Calculations with PBE (VASP 6.6.1) were used to establish which pressure brings the density of Fe2Co2Ni (C2/m) to 8.71 g/cm³, with a tolerance of 0.02 g/cm³. Runs are restricted to 0, 2.5, 5 and 10 GPa.

The search begins at 0 GPa, where the result is 8.50 g/cm³.

Because pressure raises the density, a result that is too low points to 5 GPa as the next setting. That run gives 8.71 g/cm³. With 8.71 g/cm³ at 5 GPa, the target is met after two runs.